Of 10 crystals that contain indium, one is sought whose shear modulus is 59 GPa, within 3 GPa. Runs use MACE-MPA-0 in MACE, one candidate after another. From earlier calculations, the candidates have the following values of formation energy.

| candidate | structure | formation energy (eV/atom) |
|---|---|---|
| Al3InSb2P2 | Pm | -0.2817 |
| GaIn6P7 | R3m | -0.2430 |
| ScInB2O6 | R-3 | -2.6992 |
| In2CdGeP4 | I-42m | -0.1616 |
| AlGa3In2Sb6 | P31m | -0.1479 |
| YSc2InN4 | R-3m | -1.2967 |
| ZrInNi2 | P6_3/mmc | -0.4151 |
| AlInSO2 | P1 | -1.8197 |
| ScAl2InO6 | R32 | -2.8439 |
| InNiAuSn | P3m1 | -0.2079 |

In earlier results for crystals that contain indium, the shear modulus was mostly lower where the formation energy was higher. This rule, limited to crystals that contain indium, informs the selection.

First candidate: In2CdGeP4. It gives 26 GPa.

Too low. The next candidate should have a lower formation energy, so YSc2InN4 (-1.2967 eV/atom) is tried. It gives 107 GPa.

A straight line through the last two results puts the target at a formation energy of about -0.6240 eV/atom. Of those left, ZrInNi2 comes nearest (-0.4151 eV/atom) and gives 58 GPa.

That result meets the target of 59 GPa, and the search stops after three runs.